To find which of 14 crystals of space group Cm reaches a minimum optical phonon frequency of 86 cm⁻¹ within 3 cm⁻¹, the minimum optical phonon frequency is calculated for one candidate after another with PET-OMat-S in UPET 0.3.1. Previously calculated bulk modulus for each candidate:

```
candidate    bulk modulus (GPa)
Mg3CdO4                   105.7
Al3GaIn2P6                 72.2
Al3In3As4P2                60.5
Si3Pb2C5                  148.8
Y2Sc3InAs6                 74.0
HfNbAs4                    94.6
Cr2WMoN4                  311.2
Mn2TeS                     36.5
SiSnPb                     39.0
ScAl2In3N6                139.6
Ge2SnTe2Se                 29.3
Hf2NbVN4                  233.4
YSc4B2N7                  117.4
Cd5HgTe5S                  36.3
```

Among crystals of space group Cm, a higher bulk modulus mostly goes with a higher minimum optical phonon frequency, according to earlier results. The search uses this.

Run 1 is Mn2TeS. Its minimum optical phonon frequency is 34 cm⁻¹.

To bring the value up, ScAl2In3N6 is taken next, with a higher bulk modulus of 139.6 GPa. It gives 87 cm⁻¹.

It matches the target of 86 cm⁻¹. Search complete after two runs.